Aim of this series: pick out, from 8 crystals that contain cadmium, a crystal with a minimum direct gap of 4.9 eV within 0.1 eV, calculating one candidate at a time with HSE06 in VASP. The calculations started from structures already relaxed with PBEsol.

Candidates, with their mean atomic mass already known:

```
candidate	mean atomic mass (u)
CdF2 (rutile)	50.1
Zn2Cd4Se3S3 (P3m1)	76.1
ZnCd3Se3S (Cm)	83.9
CdSnBiP (R3m)	117.8
GaCd2AgTe4 (I-42m)	114.1
ZnCd3Se4 (P-43m)	89.8
Cd3Te2Se (Imm2)	111.9
BeCdSeS (R3m)	58.1
```

Guide for the choice: in earlier results for crystals that contain cadmium, those with a higher mean atomic mass mostly had a smaller minimum direct gap. Run 1 was on ZnCd3Se4. The minimum direct gap came to 1.7 eV. Result too low. Moved to a lower mean atomic mass with CdF2 (50.1 u): 5.0 eV. Its result lay within the tolerance, so this was the crystal looked for. The search ended after two runs.